The search covers 12 crystals of four elements, with the goal of an elastic constant C13 of 50 GPa within 6 GPa. One candidate at a time is calculated with PET-OMAD-S, run in UPET 0.3.1. For each candidate, the mean nearest-neighbour distance has been computed before. The following table lists these values.

```
candidate            mean nearest-neighbour distance (Å)
Ti3Mo3C2O4 (P-3m1)                                2.1587
Li4Au2GePb (R3m)                                  2.6430
HgGeAsN (P3m1)                                    2.0973
TaWCN (P31m)                                      2.1870
Ca4In4SbAs3 (R3m)                                 2.8599
MgCd5Se3S3 (P3m1)                                 2.5341
BaCaPd4Bi4 (I4/mmm)                               2.9074
GaAgTeSe (P4/mmm)                                 2.8011
YAl2GaN4 (I4/mmm)                                 2.0365
CdHgTeS (R3m)                                     2.6081
BaScAg2Sb4 (P4mm)                                 2.9775
CsKIBr (P4mm)                                     3.4305
```

Previous work on crystals of four elements indicates that a larger mean nearest-neighbour distance usually accompanies a lower elastic constant C13. This relation helps decide which candidate to try next.

For CsKIBr, the first candidate, the result is 3 GPa. The value is below the target. The next candidate therefore has a smaller mean nearest-neighbour distance: BaScAg2Sb4, at 2.9775 Å, gives 43 GPa. Joining the last two results with a straight line points to a mean nearest-neighbour distance of about 2.8982 Å. Among those still untried, BaCaPd4Bi4 (2.9074 Å) is nearest, and its result is 54 GPa. The result falls within the tolerance, so this crystal is the one sought, found after three runs.